We want to find the share of F replaced by Cl that brings the volume per atom of InHF2 (P4/mmm) to 17.04 Å³, give or take 0.40 Å³, using PBE in GPAW. Runs can be done at 0, 25, 50, 75 and 100 %, but not at any setting in between or beyond.

At 25 %, the first result is 18.51 Å³.

The value is above the target, but one run alone cannot tell us which way to move. A second run at 0 % gives 16.78 Å³.

The run at 0 % gives 16.78 Å³, which meets the target, so we stop after two runs.